A search among crystals that contain gallium for a given minimum direct gap

The goal was to identify which of 8 crystals that contain gallium has a minimum direct gap of 0.33 eV to within 0.05 eV. For this purpose, the minimum direct gap was calculated with LDA in VASP 6.6.1, one candidate after another. Prior to these calculations, the crystal structures were relaxed with PBEsol.

Each candidate's mean atomic mass was known beforehand and is given in the table below.

| candidate | structure | mean atomic mass (u) |
|---|---|---|
| GaIn6P7 | R3m | 70 |
| Al6GaP7 | R3m | 32 |
| Sc2GaN3 | P-6m2 | 34 |
| AlGa3In2N6 | P31m | 46 |
| Ga3AlN4 | R-3m | 37 |
| Al2Ga3Sb5 | R3m | 87 |
| Al2Ga3P5 | R3m | 42 |
| Al2Ga3As5 | R3m | 64 |

The choice of candidates was guided by earlier results for crystals that contain gallium, in which a higher mean atomic mass mostly goes together with a smaller minimum direct gap.

The search started with Al2Ga3Sb5, whose minimum direct gap comes out as 0.26 eV. As the value lies below the target, the search continued with GaIn6P7, which has a lower mean atomic mass of 70 u and gives 0.36 eV. With agreement within the tolerance, this crystal is the one sought, found after two runs.